Here we search for the biaxial strain in the (001) plane that gives VZn3 (Cu3Au type) a density of 7.35 g/cm³, to within 0.01 g/cm³. The calculations are done with SevenNet-0, using SevenNet 0.13.0. To answer this, we work with a short list of settings: -4.5, -3, -1.5 and 0 %. No other settings can be used for the runs.

The first run, at 0 %, gives 7.28 g/cm³.

The value so far is too low. We know that stretching a crystal usually lowers its density, so the next setting should lie on the side this points to. We try -1.5 %, which gives 7.35 g/cm³. This is close enough to the target of 7.35 g/cm³, so the search ends after two runs.